Calculations with r2SCAN in the unnamed plane-wave code are used to search 10 crystals of three elements for one with an electronic permittivity of 8.46, within 0.20. Only one candidate is calculated at a time. Before the values were computed, the structures were relaxed with PBEsol.

Earlier calculations give the minimum direct gap of the candidates, which is tabulated below.

<table>
<tr><th>candidate</th><th>structure</th><th>minimum direct gap (eV)</th></tr>
<tr><td>ZrHf2N4</td><td>R3m</td><td>1.305</td></tr>
<tr><td>Hf3TiO8</td><td>I-42m</td><td>3.975</td></tr>
<tr><td>Sc3InN4</td><td>C2/m</td><td>1.787</td></tr>
<tr><td>ScB2N3</td><td>P3m1</td><td>1.686</td></tr>
<tr><td>Li3SbO4</td><td>I4/mmm</td><td>2.916</td></tr>
<tr><td>Zr3TiO8</td><td>I-42m</td><td>3.992</td></tr>
<tr><td>MgSiN2</td><td>I-42d</td><td>4.264</td></tr>
<tr><td>LiAlO2</td><td>R-3m</td><td>7.500</td></tr>
<tr><td>GaAlN2</td><td>P3m1</td><td>3.214</td></tr>
<tr><td>VCu3S4</td><td>P-43m</td><td>1.564</td></tr>
</table>

For crystals of three elements, earlier results indicate that the electronic permittivity is mostly lower where the minimum direct gap is larger. This trend is used in choosing the next candidate. The first candidate is Li3SbO4, and its electronic permittivity is found to be 3.76. As the result is too low, ZrHf2N4 is taken next, its minimum direct gap of 1.305 eV being smaller. The calculation gives 8.34. This crystal is therefore the one sought, and the search is ended.